### Finding the biaxial strain in the (001) plane that gives Ba2SnO4 (I4/mmm) the in-plane stress I want

The aim is to locate the biaxial strain in the (001) plane for which the in-plane stress of Ba2SnO4 (I4/mmm) comes to -1.601 GPa within 0.300 GPa, using rigid-ion Morse in LAMMPS. Runs are only possible at -1.6, -0.8, +0.8 and +1.6 %, so the answer has to come from one of those settings.

A first calculation at -1.6 % comes out at -3.797 GPa. Because more stretching needs more tensile stress, a result that is too low points toward -0.8 %. Running that setting gives -1.803 GPa. That falls within the tolerance, so no further runs are needed.